Among 11 crystals of two elements, I want one whose volume per atom is 26.6 Å³, within 0.6 Å³. I run optB88-vdW in VASP, one candidate after another.

Each candidate with its known mean atomic mass:

```
candidate,structure,mean atomic mass (u)
Mg3Sb2,P-3m1,63
PbTe,rock salt,167
GaSb,zinc blende,96
SnO2,P4_2/mnm,50
MnSn2,I4/mcm,97
InAs,wurtzite,95
HgSe,zinc blende,140
FeI2,CdI2 type,103
HgTe,zinc blende,164
HgS,zinc blende,116
KBr,rock salt,60
```

My choice follows earlier results for crystals of two elements, in which the volume per atom is mostly larger where the mean atomic mass is higher.

First candidate: HgTe. Result: 36.5 Å³.

That is above the target. Next is FeI2, with a lower mean atomic mass of 103 u. Result: 31.2 Å³.

A linear estimate gives a mean atomic mass of about 50 u. Among the remaining candidates, SnO2 is closest with 50 u. It gives 12.5 Å³.

Linear estimate: the target lies near a mean atomic mass of 90 u. The closest remaining candidate is InAs (95 u), which gives 29.5 Å³.

The result is above the target, so the next pick has a lower mean atomic mass. That is Mg3Sb2, with 63 u, and it gives 26.4 Å³.

This is the crystal I was looking for.